The biaxial strain in the (0001) plane at which MoSe2 (P6_3/mmc) reaches a target maximum zone-centre phonon frequency without LO shift

Which biaxial strain in the (0001) plane gives MoSe2 (P6_3/mmc) a maximum zone-centre phonon frequency without LO shift of 339.01 cm⁻¹, within 0.60 cm⁻¹? We address this with PBE+D3(BJ) calculations in VASP 6.6.1. Calculations are available only at 0, +1.2, +2.4 and +3.6 %.

Our first run uses 0 % and returns 350.08 cm⁻¹. The opening run, at an extreme setting, returns too high a value. This leaves settings on one side only. With +2.4 %, the result is 343.07 cm⁻¹.

A linear estimate from the last two runs points to about +3.8 %. We run the closest available setting, +3.6 %. This yields 338.94 cm⁻¹. This is within the tolerance, so no further run is needed.

The following table records each run in the sequence in which it was carried out.

| strain (%) | max. phonon at Γ, no LO shift (cm⁻¹) |
|---|---|
| 0 | 350.08 |
| 2.4 | 343.07 |
| 3.6 | 338.94 |